Runs with PET-OMat-S in UPET are used to find the share of N replaced by C that brings the lattice parameter b of TaNbN2 (Pmm2) to 2.9718 Å, within 0.0009 Å. The choice is limited to 0, 6.25, 12.5 and 25 %, since runs are possible only there.

The first run, at 25 %, gives 2.9851 Å.

At the first setting, which lies at one end of those available, the value is too high. It follows that the next candidate is 6.25 %. This run gives 2.9714 Å.

That is close enough to 2.9718 Å. The search needed two runs in all.